### Pressure needed for the target lattice parameter a of ZrTi2NbSi4 (Pmm2)

Using PET-OMat-S in UPET 0.3.1, we search for the pressure at which the lattice parameter a of ZrTi2NbSi4 (Pmm2) equals 3.6032 Å within 0.0020 Å. The available settings are limited to 0, 2.5, 5 and 10 GPa.

Starting at 0 GPa gives 3.6173 Å. So far the result is too high, and pressure usually shortens the lattice parameters. The search therefore moves to 5 GPa, giving 3.5923 Å. A straight line through the last two results meets the target at about 2.8 GPa, so we run at the nearest available setting, 2.5 GPa, and get 3.6043 Å. This is close enough to the target, and the search ends after three runs.